We seek the biaxial strain in its plane for which the electron affinity of WSeS (single layer) equals 3.672 eV within 0.009 eV. The calculations are done with PBEsol using Quantum ESPRESSO 7.5. The set of possible settings was limited to -1, -0.5, 0, +0.5 and +1 %.

We begin at -0.5 %. The result is 3.636 eV. This is too low. One run does not show which direction to go, so a second run is made at +0.5 %. It gives 3.729 eV.

A linear estimate from the last two points puts the target near -0.11 %. We run at 0 %, the closest setting available. The result is 3.673 eV. The tolerance is met, and the search stops after three runs.